The question is which of 15 crystals of space group Cm has a formation energy of −0.9012 eV/atom, within 0.0400 eV/atom. The formation energy is calculated with PBE+D3(BJ) in CP2K, one candidate at a time.

For each candidate, the volume per atom was calculated earlier. The table below collects these values.

| candidate | volume per atom (Å³) |
|---|---|
| AlGaInAs3 | 24.734 |
| Al3In2SbAs4 | 26.087 |
| GaB4P5 | 12.928 |
| Zn4TeS3 | 21.636 |
| Bi2Sb2P3I3 | 31.145 |
| AlGa3O6 | 10.586 |
| GaB5PN5 | 11.999 |
| Cd6Te3Se2S | 31.289 |
| Al3In2As4N | 22.109 |
| Al5SbAs3P | 23.475 |
| Bi3Sb5 | 32.343 |
| Ge2Se3S | 27.739 |
| Ga5InTe6 | 30.993 |
| As2P5Br3 | 22.317 |
| AlIn4Sb3As2 | 31.363 |

For crystals of space group Cm, earlier results link the volume per atom to the formation energy. A larger volume per atom mostly means a higher formation energy. Candidates are chosen accordingly.

The search starts with Cd6Te3Se2S. The calculated formation energy is −0.4579 eV/atom. Since the value is too high, AlGaInAs3 follows. Its volume per atom of 24.734 Å³ is smaller. The calculation gives −0.2994 eV/atom. The result for AlGaInAs3 moved away from the target. This goes against the rule of thumb. The volume per atom is not all that counts. Since the value is too high, GaB4P5 follows. Its volume per atom of 12.928 Å³ is smaller. The calculation gives −0.3494 eV/atom. The last result is too high. A crystal with a smaller volume per atom is next. This is AlGa3O6, with a volume per atom of 10.586 Å³. It gives −2.1399 eV/atom. By a straight line through the last two points, the target needs a volume per atom of about 12.206 Å³. Of the remaining crystals, GaB5PN5 is closest with 11.999 Å³. It yields −0.8983 eV/atom. This crystal is the one sought. The search ends after five runs.